### Matching a desired maximum zone-centre phonon frequency without LO shift across crystals of space group R3m that contain phosphorus

Which of 15 crystals of space group R3m that contain phosphorus has a maximum zone-centre phonon frequency without LO shift of 358.23 cm⁻¹, within 7.00 cm⁻¹? The maximum zone-centre phonon frequency without LO shift is determined for one candidate at a time with UPET 0.3.1 using PET-MAD-S 1.6. As a starting point, the mean nearest-neighbour distance of every candidate is available from earlier calculations, and these values are given in the following table.

```
candidate   mean nearest-neighbour distance (Å)
BaAg4SbP                                  2.800
ZnGeAsP                                   2.345
Al4AsP3                                   2.380
GeSb2P2I2                                 2.806
B4SbAs2P                                  2.052
Al7Sb2As4P                                2.473
Al5Sb2As2P                                2.482
Al4InAs3P2                                2.439
In5Sb2As2P                                2.663
Ag4PbP10                                  2.303
CdRuP2                                    2.307
GaIn6P7                                   2.511
In2AsP                                    2.578
ZnSiSbP                                   2.422
In5As2P3                                  2.577
```

The choice of candidates was guided by earlier results for crystals of space group R3m that contain phosphorus, in which a larger mean nearest-neighbour distance is mostly accompanied by a lower maximum zone-centre phonon frequency without LO shift.

GeSb2P2I2 is taken as the first candidate and yields 313.14 cm⁻¹. Since the target is undershot, the next candidate is BaAg4SbP, whose mean nearest-neighbour distance is smaller at 2.800 Å, and it returns 221.08 cm⁻¹. Against expectation, BaAg4SbP takes the search further from the target, showing that the mean nearest-neighbour distance does not account for everything. As the result falls short of the target, the search turns to a crystal with a smaller mean nearest-neighbour distance, namely In5As2P3 (2.577 Å), and obtains 329.07 cm⁻¹. Drawing a straight line through the two most recent results places the target at a mean nearest-neighbour distance of roughly 2.517 Å, which leads to GaIn6P7 (2.511 Å) and a result of 360.97 cm⁻¹. This crystal is therefore the one that was sought, and the search ended there.